# How the thickness of a film with (010) faces controls the minimum direct gap of MgZn2CdS4 (Cm)

The task is to find the thickness of a film with (010) faces that brings the minimum direct gap of MgZn2CdS4 (Cm) to 2.40 eV, within 0.03 eV. Each run is a calculation with PBEsol in VASP. The choice of setting is limited. A run can be made at 3.9, 5.9, 7.8 and 9.8 Å only.

The search starts at 5.9 Å, which gives 2.58 eV.
So far the value is too high. To learn which way to go, we calculate at 9.8 Å as well. This gives 2.41 eV.
That value falls within the tolerance, and the search stops here.